At which strain along [0001] under uniaxial stress does the uniaxial stress of LiInO2 (R-3m) reach 2.02 GPa, within 0.20 GPa? This is determined by calculations with PBE+D3(BJ) in CP2K 2026.2. No settings other than -1.5, -0.75, +0.75 and +1.5 % were considered in the calculations.

The search is started at +0.75 %, where 0.98 GPa is obtained. The next run used +1.5 %, which gave 1.95 GPa. This setting was chosen on the side indicated by physics, since more stretching needs more tensile stress and the preceding value was too low. The deviation from the target is within the tolerance. The search was therefore closed.